### Finding the share of Zn replaced by Cd that gives ZnO (wurtzite) the lattice parameter a I want

The question is at which share of Zn replaced by Cd the lattice parameter a of ZnO (wurtzite) reaches 3.35 Å, within 0.02 Å, and PBEsol calculations in the unnamed code are used to find it. Keep in mind that the available settings are limited to 0, 33.3, 50, 83.3 and 100 %.

At 50 %, the first result is 3.42 Å. That is higher than wanted. To find out in which direction to move, a second run was done at 100 %, with the result 3.62 Å. From a straight line through the last two runs, the target should be met at around 33 %. The closest setting is 33.3 %, and it gives 3.36 Å. The result is within the tolerance, which ends the search after three runs.

Putting the runs together in the order they were made gives the following table.

| share replaced (%) | a (Å) |
|---|---|
| 50 | 3.42 |
| 100 | 3.62 |
| 33.3 | 3.36 |